At which pressure does the lattice parameter c of TiCo2MoSi2 (Pmc2_1) come to 5.915 Å, within 0.006 Å? Calculations with PBEsol in GPAW 26.7.0 answer the question. Runs exist only at the following settings: 0, 4, 8 and 16 GPa.

Starting at 0 GPa, the calculation gives 6.036 Å. The value so far is too high. Since pressure usually shortens the lattice parameters, the search moves to 4 GPa, which gives 6.001 Å.

A straight line through the two latest runs hits the target at roughly 13.8 GPa. At 16 GPa, the nearest available setting, the result is 5.912 Å. The result is close enough to the target, and no further run is needed.